# Finding the biaxial strain in the (100) plane at which Sr2PtTeO6 (I4/m) reaches a target mean nearest-neighbour distance

We look for the biaxial strain in the (100) plane at which Sr2PtTeO6 (I4/m) has a mean nearest-neighbour distance of 2.1957 Å. A difference of 0.0010 Å is allowed. The runs use PBE in VASP. Only a fixed set of settings can be used. These are -1.5, -0.75, 0, +0.75 and +1.5 %.

At 0 %, the first run gives 2.1861 Å.

With the value too low, and knowing that stretching a crystal usually moves its atoms apart, we choose +1.5 %. This run gives 2.1952 Å. We have reached the target. The setting is +1.5 %, and the value is 2.1952 Å.